Search over strain along [110] under uniaxial stress for a target density in CoPt3 (Cu3Au type)

At what strain along [110] under uniaxial stress does the density of CoPt3 (Cu3Au type) come to 18.956 g/cm³, within 0.010 g/cm³? To answer this, we carried out PBEsol calculations with VASP. Runs could be performed only at -1.5, -0.75, 0, +0.75 and +1.5 %.

A first run at 0 % gives 19.067 g/cm³. At this point the value is too high. It is known that stretching a crystal usually lowers its density. Following this, we chose +1.5 %, which gives 18.960 g/cm³. With this, the target of 18.956 g/cm³ is met within the tolerance, and the search is finished after two runs.